To find the thickness of a film with (110) faces that brings the band gap of SrCl2 (fluorite) to 4.672 eV within 0.009 eV, a series of PBE calculations was run in FLEUR. The crystal structures had previously been relaxed with r2SCAN. Calculations are, however, available only at 7.3, 12.2, 17.1 and 22 Å, so the answer must be drawn from these settings alone.

We begin at 17.1 Å, which gives 4.652 eV.

As the value is below the target and the direction is not yet known, a second point is taken at 12.2 Å, giving 4.596 eV.

The last step went the wrong way, so the next run is at 22 Å, on the other side. It gives 4.674 eV.

This agrees with the target of 4.672 eV to within the tolerance, and the search ends after three runs.